Solving for biaxial strain in the (001) plane: the band gap of Si (diamond)

At which biaxial strain in the (001) plane does the band gap of Si (diamond) reach 1.20 eV, within 0.02 eV? mBJ calculations in VASP 6.6.1 answer this. We take the crystal structures from an earlier relaxation with PBEsol. Runs are possible at -2.4, -1.6, -0.8 and 0 %, and at no other setting.

We begin with -0.8 %. The result is 1.16 eV. Since the value is too low and the direction unknown, we add a run at -2.4 %. It returns 0.96 eV. That moves away from the target, so the next run is at 0 %, in the opposite direction, and yields 1.26 eV. Between the neighbouring settings -0.8 % and 0 % the result passes the target 1.20 eV, but neither run lands within the tolerance. Of the two, -0.8 % gives the closer value, 1.16 eV. Interpolating linearly, we place the target at roughly -0.48 %.